The search seeks, among 8 crystals that contain sulfur, one with a band gap of 1.40 eV to within 0.08 eV, calculating each candidate in turn with mBEEF in VASP 6.6.1. Structural relaxation preceded the calculations and was done with HSE06+D3. Each candidate's mean atomic mass, known in advance, is given below.

```
candidate    structure  mean atomic mass (u)
CS2               Pnma                    25
H5C9SClO           P-1                    12
ZrS2         CdI2 type                    52
V2Pd3S8          P-3m1                    52
H2C9S2N2Cl2        P-1                    16
CS2           P4_2/mnm                    25
Mo4Se7S            R3m                    81
GaS               R-3m                    51
```

For crystals that contain sulfur, earlier results indicate that the band gap mostly falls as the mean atomic mass rises: a higher mean atomic mass usually means a smaller band gap. This informs the selection.

1. The first candidate, Mo4Se7S, gives a band gap of 1.20 eV.
2. Since the value is too low, ZrS2 follows, with its lower mean atomic mass of 52 u. The result is 1.46 eV.

The search ends here, as this crystal fulfils the requirement.